Our question is at what strain along [001] under uniaxial stress the volume per atom of Hf2Ni2Sn (P4/mbm) reaches 16.942 Å³, allowing a tolerance of 0.005 Å³. To answer it, we run calculations with PBE in VASP 6.6.1. Only -1, -0.5, 0, +0.5 and +1 % are available as settings for the runs, and any answer must be chosen from among them.

The first run is made at +0.5 % and gives a value of 17.016 Å³.

Because the current value is too high, we need to push it the other way. Here a basic physical fact helps: stretching a crystal usually gives it more volume. Following it, we choose −0.5 % and obtain 16.964 Å³.

Using a straight line through the last two points, we estimate that the target lies at about −0.92 %. The run at −1 %, the nearest available setting, yields 16.939 Å³.

This is close enough to 16.942 Å³ to count as a match, so no further runs are needed. In total we made three runs.